Finding the biaxial strain in the (0001) plane at which Ta2VN3 (P-6) reaches a wanted mean nearest-neighbour distance

We look for the biaxial strain in the (0001) plane at which Ta2VN3 (P-6) has a mean nearest-neighbour distance of 2.013 Å (to within 0.001 Å), using LDA in VASP 6.6.1. Runs can be performed at -2.25, -1.5, -0.75 and 0 %, but not at any intermediate setting.

A first run at 0 % gives 2.037 Å. So far the value is too high. We know that stretching a crystal usually moves its atoms apart, so the search continues with -0.75 % and obtains 2.029 Å. A straight line through the last two runs reaches the target at about -2.25 %. The nearest available setting, -2.25 %, gives 2.013 Å. This meets the target: at -2.25 %, the result is 2.013 Å, after three runs.